Finding the strain along [010] under uniaxial stress that gives SiGeN2O (Cm) the wanted band gap

I want to know at what strain along [010] under uniaxial stress the band gap of SiGeN2O (Cm) comes to 5.3 eV, within 0.1 eV, and I determine this from GLLB-SC calculations run in GPAW. I did not relax the structures in this step. They had been relaxed with PBE beforehand. For this check, calculations are possible at -1.5, 0, +1.5 and +3 % only, and I cannot add intermediate settings.

The first run, at 0 %, gives 5.6 eV.
Too high. A single run gives no direction, so I added a run at -1.5 % and got 5.7 eV.
The change went the wrong way, so the next setting is +1.5 %, on the opposite side. It yields 5.5 eV.
The direction was right, but the step was too short. The next run is at +3 %, with 5.3 eV.
This value is acceptable, and I stopped the search.